## Choice of the biaxial strain in the (0001) plane for a wanted density in Hf3CN2 (P-3m1)

For Hf3CN2 (P-3m1), a density of 13.43 g/cm³ is wanted, within 0.03 g/cm³. The biaxial strain in the (0001) plane that gives it is found from PBE calculations in VASP 6.6.1. No settings other than -1.6, -0.8, 0, +0.8 and +1.6 % can be used for the runs.

The first run is made at 0 %. It gives 13.30 g/cm³. -0.8 % is chosen next. The reason is that the current value is too low and stretching a crystal usually lowers its density. The run at -0.8 % gives 13.44 g/cm³. The tolerance is met, so no further runs are needed.